Here is the question. At which biaxial strain in the (001) plane does the strain normal to the plane of Zn3CdO4 (Amm2) reach −0.91 %, within 0.20 %? We answer it with PBE calculations in VASP. There are runs at -1, -0.5, +0.5 and +1 %. Those are the only settings we can use.

The search begins at −0.5 %, which gives 0.76 %. The value came out too high. What we know is that a crystal that is stretched in a plane usually gets thinner across it. So +0.5 % is the sensible next step. It gives −0.77 %. That result falls inside the tolerance. The search ends here, with two runs in total.